The aim is to find the biaxial strain in the (001) plane at which TiAl2 (Cmmm) has a mean nearest-neighbour distance of 2.738 Å, within 0.003 Å. Method: PBEsol in GPAW. The search is limited to -1.5, -0.75, 0, +0.75 and +1.5 %, as runs at other settings are not possible.

The first run, at 0 %, gives 2.713 Å. The value so far is too low. Since stretching a crystal usually moves its atoms apart, the next setting is +0.75 %. It gives 2.727 Å.

The last two results, joined by a straight line, hit the target at about +1.34 %. A run at +1.5 %, the nearest setting, gives 2.737 Å. This meets the target of 2.738 Å within the tolerance, and the search ends after three runs.

All runs described above are collected here in the order of execution.

```
strain (%)  mean nearest-neighbour distance (Å)
0                                         2.713
0.75                                      2.727
1.5                                       2.737
```